At which pressure does MgZn2Cd2S5 (R3m) attain a lattice parameter c of 48.76 Å, to within 0.05 Å? This was determined from WC calculations performed with SIESTA 5.4.2. Calculations are available only at the following settings: 0, 2, 4 and 6 GPa.

The first setting, 4 GPa, gives a value of 48.38 Å. Because pressure usually shortens the lattice parameters, a value that is too low indicates on which side the target lies. The next run was therefore made at 2 GPa and yielded 48.73 Å. The result is within the tolerance, so no further runs were required.